Tuning the band gap of CdSnO3 (R-3) through the thickness of a film with (0001) faces

Which thickness of a film with (0001) faces gives CdSnO3 (R-3) a band gap of 1.967 eV? A result within 0.030 eV counts as a hit. Runs are made with PBEsol in GPAW. The calculations can be done only at 5, 10, 15 and 20 Å.

A first run at 15 Å gives 1.426 eV. The value falls short of the target. A second run is needed to see the trend. At 20 Å we get 1.315 eV. The result drifted from the target. So we turn around and run at 10 Å. It gives 1.643 eV. The step went in the right direction. It was not large enough. At 5 Å we get 1.971 eV. The value lies within the tolerance. We stop after four runs.